**Search over biaxial strain in the (100) plane for the band gap of W2Mo2TeSe7 (Cm)**

The aim was a band gap of 1.03 eV for W2Mo2TeSe7 (Cm), with a tolerance of 0.01 eV, reached by varying the biaxial strain in the (100) plane. All runs were done in the unnamed plane-wave code at the r2SCAN+rVV10 level. Runs were available for -0.75, 0, +0.75 and +1.5 %, and only for these.

The first run, at 0 %, gave 1.00 eV. Since the result was too low and a single run gave no direction, a second run followed at +0.75 %. The result was 0.91 eV.

The direction of the last step was wrong. A run at -0.75 %, on the other side, gave 1.03 eV. This lay close enough to 1.03 eV, and the search was ended after three runs.

Every run mentioned above appears in the table that follows, ordered as it was carried out.

| strain (%) | band gap (eV) |
|---|---|
| 0 | 1.00 |
| 0.75 | 0.91 |
| -0.75 | 1.03 |